At which strain along [100] under uniaxial stress does the volume per atom of ZrIn2F6 (C2/m) come to 19.561 Å³, within 0.020 Å³? The search answers this with r2SCAN+SOC calculations in the unnamed plane-wave code. Calculations are available only at -2, -1, 0, +1 and +2 %.

At 0 %, the first run gives 19.344 Å³. A result that is too low calls for a change of setting. The change is chosen because stretching a crystal usually gives it more volume. +2 % is taken next. It yields 19.548 Å³. The result matches the target of 19.561 Å³ within the tolerance. No further run is needed.